# Tuning the density of Hf2TaNbC4 (C2/m) by biaxial strain in the (001) plane

Calculations with r2SCAN in VASP are used to find the biaxial strain in the (001) plane that brings the density of Hf2TaNbC4 (C2/m) to 11.491 g/cm³, within 0.050 g/cm³. Calculations can be done at -3, -1.5, 0, +1.5 and +3 % and at no other setting.

A first calculation at 0 % yields 11.992 g/cm³. It is known that stretching a crystal usually lowers its density. With the current value too high, the search continues at +1.5 %, which yields 11.723 g/cm³. The last two runs, joined by a straight line, point to about +2.8 %. At +3 %, the nearest setting available, the result is 11.462 g/cm³. This is within the tolerance, and the search ends.